In this example, runs with PET-OMAD-S in UPET 0.3.1 are made at different settings of biaxial strain in the (001) plane until the mean nearest-neighbour distance of SiC (I-4m2) lies within 0.0020 Å of 1.8387 Å. The setting can take only the values -2, -1, 0, +1 and +2 %, and each run uses one of these.

A first calculation at 0 % gives 1.8220 Å. The current value is too low, and stretching a crystal usually moves its atoms apart. Accordingly, +1 % is chosen next. It gives 1.8300 Å. A straight line through the last two runs reaches the target at about +2.1 %. The nearest available setting is +2 %, which gives 1.8375 Å. Since this value is within the tolerance, no further run is needed. In total, the search took three runs.